# Ta2NbSi6 (C222): finding the biaxial strain in the (001) plane that gives a chosen density

I looked for the biaxial strain in the (001) plane at which Ta2NbSi6 (C222) has a density of 7.89 g/cm³, allowing 0.02 g/cm³ either way, and used PBEsol in VASP for every run. The settings are limited to -1, 0, +1 and +2 %, so any run has to use one of them.

The search began at -1 %, with a result of 8.16 g/cm³. At this point the result was too high. It is known that stretching a crystal usually lowers its density, and that told me which side to search on. The next setting was 0 %, with a result of 8.02 g/cm³.

Drawing a straight line through the last two results, I expected the target near +0.9 %. The closest setting I could use was +1 %, which gave 7.89 g/cm³. Since this lies within the tolerance, no further runs were needed. The search took three runs in total.

All runs mentioned so far are listed below in the order in which they were run.

```
strain (%),density (g/cm³)
-1,8.16
0,8.02
1,7.89
```